The question here is which of 15 films with (010) faces has an electron affinity of 3.783 eV, within 0.100 eV. We calculate the electron affinity for one candidate at a time, using PBE in GPAW. All structures used here were first relaxed with r2SCAN.

The table below gives the band gap for each candidate, taken from earlier calculations.

```
candidate	crystal structure	film	band gap (eV)
Au2O3(010)	Fdd2	9.6 Å	0.271
SiGe3(010)	Imm2	13.1 Å, H-capped	0.434
MgPbS2(010)	Pmmn	17.1 Å	1.483
CaC2(010)	C2/c	6.1 Å	1.863
Ta2O5(010)	Cmmm	13.1 Å	0.795
AlGaIn2P4(010)	Cm	6.1 Å	0.681
RbO(010)	Immm	11.9 Å	1.088
SnSiO4(010)	Cmmm	16.1 Å	1.510
MgCd2Te2Se(010)	Cm	9.0 Å	1.798
Al4GaAs5(010)	Cm	4.0 Å	1.919
Ga3Sb2P(010)	Imm2	12.5 Å	0.337
In3SbP2(010)	Imm2	19.3 Å	0.330
SiGeSnN4(010)	P2_1/m	7.9 Å	0.220
CaCl2(010)	Pnnm	13.0 Å	5.250
InAlN2(010)	Pna2_1	10.0 Å	1.265
```

In films with (010) faces, as earlier results show, the electron affinity mostly decreases as the band gap becomes larger. This served as our guide in the search.

Our first candidate, AlGaIn2P4(010), gives an electron affinity of 4.673 eV. Too high, so we move to a larger band gap. The candidate MgCd2Te2Se(010) has 1.798 eV and gives 3.836 eV. Since this crystal meets the target, we stop here.